### Dependence of the in-plane stress of Ga5In2Sb5As2 (Cm) on the biaxial strain in the (100) plane

To determine the biaxial strain in the (100) plane at which Ga5In2Sb5As2 (Cm) attains an in-plane stress of 0.962 GPa, within 0.100 GPa, a series of PBEsol calculations was carried out in VASP. Only the settings -1, -0.5, +0.5 and +1 % can be examined, as the runs are restricted to these values.

Starting at +0.5 %, the calculation gives 0.505 GPa. It is known that more stretching needs more tensile stress. As the result so far was too low, the search continued with +1 %, yielding 0.998 GPa. That result falls within the tolerance, which brought the search to an end.